For PbS (rock salt), which biaxial strain in the (111) plane brings the volume per atom to 25.23 Å³, within 0.04 Å³? We calculate it with PBEsol, using VASP 6.6.1. Any run has to use one of -2, -1, 0, +1 and +2 %. Settings in between are not available.

Run one, at +2 %: 26.13 Å³. The value so far is too high. Since stretching a crystal usually gives it more volume, the next setting to try is +1 %, and it gives 25.94 Å³. A straight line through the last two runs reaches the target at about -2.7 %. The nearest available setting is -2 %, and it gives 25.23 Å³. That is within the tolerance, so the search stops here.